At which thickness of a film with (001) faces does the mean nearest-neighbour distance of TiMo (P2_1/m) reach 2.56 Å, within 0.01 Å? Calculations with PET-MAD-S 1.6 in UPET 0.3.1 answer this. Values are available at 5.1, 10.1, 15.2 and 20.2 Å. Other settings have no entries.

The search begins at 15.2 Å, with a result of 2.60 Å. This is above the target, and the direction is not yet known. The next run is at 20.2 Å and gives 2.61 Å. The last step went the wrong way. The next run is at 10.1 Å, on the other side. It gives 2.56 Å. The target is met within the tolerance. The search ends after three runs.